## Search for the isotropic strain that sets the volume per atom of InP (wurtzite)

This section searches for the isotropic strain that gives InP (wurtzite) a volume per atom of 24.49 Å³, with a tolerance of 0.10 Å³. All runs use PBEsol, as implemented in the unnamed code. The available settings are limited to -3.98, -2.49, -1.11 and 0 %.

The search begins at 0 %, with a result of 25.38 Å³.

Given that a stretched lattice has more volume per atom and that the present value is too high, the next run uses -2.49 %. Its result is 23.53 Å³.

A straight line through the last two runs reaches the target at about -1.2 %. The nearest available setting is -1.11 %, which gives 24.54 Å³.

This meets the target of 24.49 Å³ within the tolerance, and no further runs are needed.

The complete sequence of runs described above is given in the following table.

| strain (%) | volume per atom (Å³) |
|---|---|
| 0 | 25.38 |
| -2.49 | 23.53 |
| -1.11 | 24.54 |